**The formation energy of crystals that contain lanthanum: a search for a set value**

We look for a formation energy of -0.800 eV/atom, within 0.100 eV/atom, among 12 crystals that contain lanthanum. Each candidate is calculated separately. The method is PBEsol, the program GPAW 26.7.0.

We already have the mean nearest-neighbour distance for all candidates from earlier calculations. They are listed below.

| candidate | structure | mean nearest-neighbour distance (Å) |
|---|---|---|
| KLaZr2O6 | Pmm2 | 2.17 |
| La2VCuS6 | Fm-3m | 2.48 |
| LaYB4C4 | P4/m | 1.77 |
| LaGa3Cu | I4mm | 2.56 |
| LaNbO4 | Pmn2_1 | 2.02 |
| LaPd2Si | R-3m | 2.66 |
| LaTiGa4 | P6/mmm | 2.70 |
| La2TiMoN4 | P-6m2 | 2.24 |
| KLaSn2O6 | P4/mmm | 2.18 |
| LaCu2 | P6/mmm | 2.69 |
| LaFe2RuO6 | R3 | 1.99 |
| CaLaPd4Ge4 | C2/m | 2.62 |

Among crystals that contain lanthanum, a larger mean nearest-neighbour distance mostly goes with a higher formation energy. Earlier results show this. It guides our choice. We start with La2VCuS6. The result is -1.203 eV/atom. Too low. We need a larger mean nearest-neighbour distance, so we take CaLaPd4Ge4 (2.62 Å). It gives -0.813 eV/atom. The result is close enough to -0.800 eV/atom, and the search stops here.